This page records a search among 10 crystals that contain chlorine for a minimum direct gap of 4.0 eV, with a tolerance of 0.2 eV. Each candidate is calculated in turn with r2SCAN+D3(BJ) in VASP. The geometries used here come from an earlier relaxation with PBE.

The mean atomic mass of all candidates is already available, as shown in the following table.

```
candidate     structure  mean atomic mass (u)
CuAuCl2          P4/mmm                 82.85
CsCdI2Cl           Pmmm                106.91
CuAgCl2          P4/mmm                 60.58
K2CuBiCl6         Fm-3m                 56.34
CsKTeCl6          F-43m                 56.92
Li4AgCl5           R-3m                 31.29
LiGaAsCl     I2_12_12_1                 46.76
Li4BrCl3           R-3m                 26.75
Li2ClF           P4/mmm                 17.08
CuAg3Br2Cl2        R-3m                 77.23
```

In earlier work on crystals that contain chlorine, the minimum direct gap has generally been smaller where the mean atomic mass is higher, so we pick candidates with that in mind.

1. A first calculation, for Li2ClF, yields a minimum direct gap of 7.4 eV.
2. Too high, then, so we look for a higher mean atomic mass and pick CuAgCl2 (60.58 u). The result is 1.3 eV.
3. From a straight line through the last two results, the mean atomic mass we want is about 41.33 u. The nearest remaining candidate is LiGaAsCl (46.76 u), giving 1.5 eV.
4. The value falls short of the target, which points to a lower mean atomic mass. The next candidate is Li4BrCl3, with 26.75 u, giving 5.9 eV.
5. The last two results, taken on a straight line, reach the target at a mean atomic mass of approximately 35.39 u. The candidate closest to this value is Li4AgCl5 (31.29 u), for which the result is 3.9 eV.

That matches the target of 4.0 eV, and the search stops after five runs.